## Finding the biaxial strain in the (0001) plane that gives SnSe2 (CdI2 type) the wanted mean nearest-neighbour distance

At which biaxial strain in the (0001) plane does SnSe2 (CdI2 type) have a mean nearest-neighbour distance of 2.723 Å? We accept a deviation of 0.002 Å. The calculations use MACE-MPA-0+D3(BJ) in MACE 0.3.16. Pick the setting from this list: -2, -1, 0, +1 and +2 %. Other values cannot be run.

First we calculate at +2 %. This gives 2.746 Å. So far the result is too high. We use a known fact here: stretching a crystal usually moves its atoms apart. This points to +1 %, which gives 2.734 Å. We draw a straight line through the last two results. It meets the target at about +0.1 %. We run at 0 %, the closest setting we have, and get 2.722 Å. That meets the target of 2.723 Å. No more runs are needed.

For reference, the table below lists the runs in the order in which they were carried out.

| strain (%) | mean nearest-neighbour distance (Å) |
|---|---|
| 2 | 2.746 |
| 1 | 2.734 |
| 0 | 2.722 |